A crystal with a target minimum direct gap among crystals of space group R3 that contain oxygen

Among 14 crystals of space group R3 that contain oxygen, a crystal with a minimum direct gap of 2.81 eV is sought, with a tolerance of 0.10 eV. Each candidate is calculated in turn, using PBEsol in SIESTA 5.4.2. The geometries used here come from an earlier relaxation with PBE. The table below gives the known mean atomic mass for every candidate.

```json
[
  {"candidate": "LuAl2GaO6", "mean atomic mass (u)": 39},
  {"candidate": "Mg2HfSiO6", "mean atomic mass (u)": 35},
  {"candidate": "MgZnSiGeO6", "mean atomic mass (u)": 29},
  {"candidate": "NaLiNb2O6", "mean atomic mass (u)": 31},
  {"candidate": "Fe2SnPbO6", "mean atomic mass (u)": 53},
  {"candidate": "AlIn3O6", "mean atomic mass (u)": 47},
  {"candidate": "CaCdSn2O6", "mean atomic mass (u)": 49},
  {"candidate": "ScAl2BiO6", "mean atomic mass (u)": 40},
  {"candidate": "YSc2AlO6", "mean atomic mass (u)": 30},
  {"candidate": "Sc3GaO6", "mean atomic mass (u)": 30},
  {"candidate": "ZnCdSn2O6", "mean atomic mass (u)": 51},
  {"candidate": "ScIn3O6", "mean atomic mass (u)": 49},
  {"candidate": "NaNb2HO6", "mean atomic mass (u)": 31},
  {"candidate": "ScAl2InO6", "mean atomic mass (u)": 31}
]
```

Earlier results for crystals of space group R3 that contain oxygen show that those with a higher mean atomic mass mostly have a smaller minimum direct gap. This guides the choice of candidates.

The search starts with ScIn3O6, which gives 1.99 eV. A result that is too low calls for a lower mean atomic mass. The candidate ScAl2BiO6 has 40 u. It yields 2.81 eV. The result meets the target of 2.81 eV within the tolerance. This crystal is the one sought, and the search ends after two runs.